Which of 8 single layers has an ionisation energy of 5.7 eV, within 0.1 eV? To find out, the ionisation energy is calculated with PBEsol in ABINIT 10.8.3, one candidate at a time.

Each candidate's band gap has been calculated before, and those values are collected below.

```
candidate  band gap (eV)
SiS2               1.568
GeSnSe4            0.208
GeBr2              2.219
SnO2               2.758
HfSnS4             0.253
MoTe2              1.175
MoSe2              1.580
PbBr2              2.667
```

Past results for single layers suggest that a larger band gap mostly comes with a higher ionisation energy. The search leans on that tendency when picking candidates.

First in line is HfSnS4, with a calculated ionisation energy of 6.5 eV. That is too high, so the next candidate should have a smaller band gap: GeSnSe4, with 0.208 eV. It gives 5.7 eV. This is within the tolerance of the target value, so this crystal is the answer.